I looked for the pressure at which NaN3 (R-3m) has a mean nearest-neighbour distance of 1.4748 Å, within 0.0030 Å. The runs used r2SCAN in VASP. Keep in mind that the settings are limited to 0, 1.5, 3 and 6 GPa.

The first run, at 3 GPa, gave 1.4833 Å.

So far the value is too high. Since pressure usually brings the atoms closer together, the next setting should be 6 GPa. It gives 1.4693 Å.

Neither 3 GPa nor 6 GPa is within the tolerance, though 1.4748 Å lies between their results. They are neighbours, so nothing is left to try. The nearer one is 6 GPa, at 1.4693 Å. A linear estimate gives about 4.8 GPa.